Ba2Ca2Cu3HgO8 (P4/mmm): finding the strain along [100] under uniaxial stress that gives the wanted volume per atom

We look for the strain along [100] under uniaxial stress at which the volume per atom of Ba2Ca2Cu3HgO8 (P4/mmm) reaches 14.742 Å³, within 0.007 Å³, and answer this with PBEsol calculations in VASP 6.6.1. At present the workflow accepts just the settings 0, +0.8, +1.6 and +2.4 %.

At +1.6 %, the first calculation yields 14.694 Å³.

The last run leaves the value too low. It is known that stretching a crystal usually gives it more volume. Accordingly, the next run takes +2.4 %, giving 14.743 Å³. The value is close enough to 14.742 Å³, so no further runs follow.